Task for Sr3HfTi2O9 (P4/mmm): tune the pressure until the minimum direct gap hits 4.681 eV, within 0.006 eV. All runs use r2SCAN0 in the unnamed plane-wave code. We take structures that were relaxed beforehand with PBE, not with the method of these calculations. The setup allows runs at 0, 4, 8, 12 and 16 GPa and at no other settings.

We begin with 12 GPa, which yields 4.703 eV. Above target, direction unknown. Second run at 8 GPa: 4.679 eV. That is within the tolerance. The search takes two runs in total. Interpolation between the runs gives about 8.33 GPa for exactly 4.681 eV.